### Searching among crystals of space group I4/mmm for a chosen volume per atom

There are 10 crystals of space group I4/mmm to choose from, and the target is a volume per atom of 17.27 Å³, within 0.50 Å³. Each candidate gets its own revPBE+D3(BJ) calculation in VASP. For every candidate, the mean atomic mass is known in advance, as follows.

```
candidate  mean atomic mass (u)
Ga                        69.72
MoSi2                     50.71
I                        126.90
TiAl3                     32.20
In                       114.82
WSi2                      80.00
SrCu2As2                  72.91
Cu                        63.55
Sn                       118.71
Sb                       121.76
```

A useful pattern holds for crystals of space group I4/mmm in earlier results: a higher mean atomic mass mostly comes with a larger volume per atom.

Starting with TiAl3, the calculation gives 14.95 Å³. Below the target, then. Next in line is MoSi2, chosen for its higher mean atomic mass of 50.71 u, and it gives 12.83 Å³. Here MoSi2 goes the wrong way, which shows that mean atomic mass is not the whole story. The search continues. To bring the value up, a crystal with a higher mean atomic mass is chosen: Ga, at 69.72 u. It gives 17.61 Å³. That matches the target of 17.27 Å³, so this crystal is the one sought.